Density of Cd4TeSeS2 (Pmm2) as a function of pressure

At which pressure does the density of Cd4TeSeS2 (Pmm2) reach 6.19 g/cm³, within 0.05 g/cm³? rev-vdW-DF2 calculations in VASP are used to find out. No settings other than 0, 1.5, 3 and 4.5 GPa can be run.

We start at 0 GPa and obtain 6.05 g/cm³.

Because pressure raises the density, a value that is too low points to 1.5 GPa as the next setting. That run gives 6.32 g/cm³.

No available setting reaches the target of 6.19 g/cm³ within the tolerance. The target lies between the results at the neighbouring settings 0 GPa and 1.5 GPa, but neither is close enough. The closest is 1.5 GPa, with 6.32 g/cm³. A straight line between the two results reaches 6.19 g/cm³ at about 0.8 GPa.